### Adjusting strain along [11-20] under uniaxial stress to reach a specified uniaxial stress in Bi2S3 (R-3m)

At which strain along [11-20] under uniaxial stress does the uniaxial stress of Bi2S3 (R-3m) reach -1.422 GPa, within 0.100 GPa? Calculations with PBE+D3(BJ) in GPAW are used to find it. The available settings are -2, -1, +1 and +2 %, and runs at any other setting are not possible.

At +2 %, the result is 1.377 GPa. The search moves to -1 %, because the value is too high and more stretching needs more tensile stress. At -1 % the result is -0.725 GPa.

From the last two runs, a linear estimate gives roughly -2.0 %. The closest setting that can be used is -2 %. It yields -1.478 GPa. This is within the tolerance, and the search ends after three runs.